Among 9 crystals of space group P-1 that contain nickel, one with a lattice parameter a of 6.40 Å is sought. The tolerance is 0.06 Å. Calculations run one by one with VASP and PBE. For each candidate, the mean atomic mass is known in advance:

| candidate | mean atomic mass (u) |
|---|---|
| Hf2VNi7 | 82 |
| Cd2CoNiSb8 | 110 |
| Hf3FeNi6 | 94 |
| NiPdH4S2O10 | 22 |
| Li2NiW2O8 | 44 |
| ErMg2Mn6Ni3 | 60 |
| NiAsP3 | 45 |
| NiPd2PtSi4 | 72 |
| Na2NiH4Se2O10 | 22 |

The choice of candidate follows a rule for crystals of space group P-1 that contain nickel. In earlier results, a higher mean atomic mass mostly came with a larger lattice parameter a. Candidate one is NiPd2PtSi4. The calculated value is 5.55 Å. This is below the target. The next candidate should have a higher mean atomic mass. The choice is Hf3FeNi6 (94 u), which gives 6.52 Å. If the last two results are joined by a straight line, the target corresponds to a mean atomic mass of roughly 91 u. Among those not yet calculated, Hf2VNi7 (82 u) is nearest, and the result is 6.41 Å. This crystal meets the target of 6.40 Å. The search ends here.